# Screening of crystals of space group P4/mmm for effective electron mass

The task is to identify which of 8 crystals of space group P4/mmm has an effective electron mass of 0.451 mₑ, within 0.010 mₑ. The effective electron mass is calculated for one candidate at a time with PBEsol in CP2K 2026.2. The geometries were taken from an earlier relaxation with PBE. Earlier calculations provide the minimum direct gap for each candidate. These values are given in the following table.

| candidate | minimum direct gap (eV) |
|---|---|
| Ca2TaAlO6 | 2.29 |
| ZrTiPb2O6 | 2.13 |
| BaSn3Pb2O9 | 0.91 |
| Ba2TaAlO6 | 1.36 |
| SrCaSn2O6 | 0.99 |
| La2ScAlO6 | 2.74 |
| SrCaZr2O6 | 3.56 |
| Sr2TaAlO6 | 1.70 |

Earlier results for crystals of space group P4/mmm show that those with a larger minimum direct gap mostly have a larger effective electron mass. This guides the choice of the next candidate.

The first candidate is SrCaZr2O6, whose effective electron mass comes out as 0.480 mₑ. Since the result exceeds the target, the next candidate should have a smaller minimum direct gap. This is La2ScAlO6 (2.74 eV), which gives 0.446 mₑ. This crystal matches the target of 0.451 mₑ within the tolerance. The search ends after two runs.